At which biaxial strain in the (010) plane the volume per atom of In3SbAs2 (Cm) comes to 30.683 Å³, within 0.040 Å³, is settled here by calculations with PET-OMat-S+D3(BJ) in UPET. Within this work, runs are possible at 0, +0.75, +1.5 and +2.25 % and at no other settings.

The first run, at +0.75 %, gives 30.950 Å³.

It is known that stretching a crystal usually gives it more volume. With the present value too high, the next run therefore uses 0 %, which yields 30.666 Å³. With this value inside the tolerance, the search is complete after two runs.